Question: at which pressure does the Fermi velocity of AlRu2Mo (Heusler) reach 2.69 ×10⁵ m/s, within 0.01 ×10⁵ m/s? We answer it with calculations using PBE in FLEUR. All structures were first relaxed with PBEsol. The calculations here then started from them. The available settings are 0, 3, 6 and 9 GPa. There are no runs at any other setting.

The first run is at 0 GPa and gives 2.53 ×10⁵ m/s. Too low at an extreme setting means the search can only move one way. The next run uses 3 GPa and returns 2.58 ×10⁵ m/s. On a straight line through the last two results, the target sits at about 9.6 GPa. At 9 GPa, the nearest setting, we get 2.69 ×10⁵ m/s. That is within the tolerance, so the search stops here.

The table below repeats each run from the text above, in chronological order.

```
pressure (GPa)  mean Fermi velocity (×10⁵ m/s)
0                                         2.53
3                                         2.58
9                                         2.69
```